## Looking through crystals that contain oxygen for the right band gap

We had 10 crystals that contain oxygen and wanted one with a band gap of 1.97 eV, give or take 0.20 eV. Each candidate took its own PBEsol calculation in Quantum ESPRESSO, one after the other. Earlier calculations had already given us the formation energy of all the candidates. They are listed here.

```
candidate          formation energy (eV/atom)
MgHf4ZnO10 (Amm2)                      −3.212
HfTi2O6 (P-3m1)                        −3.107
Li2FeCoO4 (C2/m)                       −1.606
HfCdSeO2 (P4/mmm)                      −1.839
Li2ZrWO6 (R3)                          −2.624
TiGeO4 (P2_1)                          −2.343
Ta3MoO6 (R3)                           −2.100
CaLa2FeO6 (R-3)                        −2.782
AlCuW2O8 (P2)                          −2.120
MgGaInO4 (Imma)                        −2.037
```

We relied on a trend from earlier results for crystals that contain oxygen: a higher formation energy mostly came with a smaller band gap. We picked Ta3MoO6 to start with, and it came out at 0.00 eV. It was too low, so we went for a crystal with a lower formation energy. That was CaLa2FeO6, at −2.782 eV/atom, and it came out at 0.00 eV. That was too low, so the next crystal had a lower formation energy. It was MgHf4ZnO10, with −3.212 eV/atom, and it gave 4.38 eV. The linear estimate from the last two results gave a formation energy of about −2.975 eV/atom for the target. Nearest among the rest was HfTi2O6, at −3.107 eV/atom, with a result of 1.55 eV. Here is how this one ended. We were aiming for 1.97 eV, and by then the results and the search rule had narrowed the formation energy to the range from −3.212 eV/atom to −3.107 eV/atom. None of the candidates still untried fell inside it, so the search stopped. The closest value came from HfTi2O6, with 1.55 eV.